## The transverse speed of sound of crystals of space group P-6m2 that contain oxygen and the search for a target value

The aim is to find which of 13 crystals of space group P-6m2 that contain oxygen has a transverse speed of sound of 3.52 km/s, within 0.09 km/s. The transverse speed of sound is calculated for one candidate at a time, with SevenNet-0 in SevenNet 0.13.0. The candidates and their known mean atomic masses are listed below.

```
candidate,mean atomic mass (u)
Ti4TeO3,45.88
ScAlBi2O6,58.59
LuSc2AlO6,38.79
RbHgCO3F,52.15
Sc2GaInO6,37.04
Y2ScAlO6,34.57
AlAu2PbO4,86.51
AlGaIn2O6,42.23
ZnCd2O3,56.37
Sc2AlInO6,32.77
ScAlIn2O6,39.76
YSc2AlO6,30.18
Mg4ZnNi3O8,29.17
```

Among crystals of space group P-6m2 that contain oxygen, a higher mean atomic mass mostly goes with a lower transverse speed of sound, as earlier results show. The search uses this to choose the next candidate.

Y2ScAlO6 is calculated first. The result is 3.87 km/s.

Since the result is too high, AlGaIn2O6 is chosen next for its higher mean atomic mass of 42.23 u. It yields 3.41 km/s.

Line through the last two results: mean atomic mass ≈ 40.40 u. Nearest candidate left is ScAlIn2O6 at 39.76 u. It gives 3.42 km/s.

A result that is too low calls for a lower mean atomic mass. The candidate Sc2GaInO6 has 37.04 u. It yields 3.50 km/s.

This crystal is therefore the one that was sought.